So, for AlN (wurtzite): which strain along [11-20] under uniaxial stress brings its band gap to 4.220 eV, to within 0.008 eV? We'll work it out with PBEsol, using GPAW. The runs are limited to -2.25, -1.5, -0.75 and 0 %, with nothing in between.

At 0 %, the result is 4.063 eV. Too low on the first try, and that was at the end of the range, so there is nothing further in that direction. We go to −0.75 %, which comes out at 4.115 eV. From a straight line through the last two runs, the target should be around −2.26 %. We run at −2.25 %, the nearest available setting, and get 4.218 eV. This result meets the target within the tolerance, and with three runs made, we're finished.